## Adjusting pressure to reach a chosen volume per atom in InB3As2N2 (R3m)

Here the pressure is varied until the calculated volume per atom of InB3As2N2 (R3m) lies within 0.06 Å³ of 11.91 Å³. All runs use PET-OMat-S in UPET 0.3.1. Runs are possible only at the following settings: 0, 4, 8, 12 and 16 GPa.

The first run, at 0 GPa, gives 12.62 Å³. The value obtained so far is too high. Because pressure lowers the volume per atom, the search moves to 8 GPa, which gives 11.94 Å³. With this, the target of 11.91 Å³ is met within the tolerance, and no further runs are needed.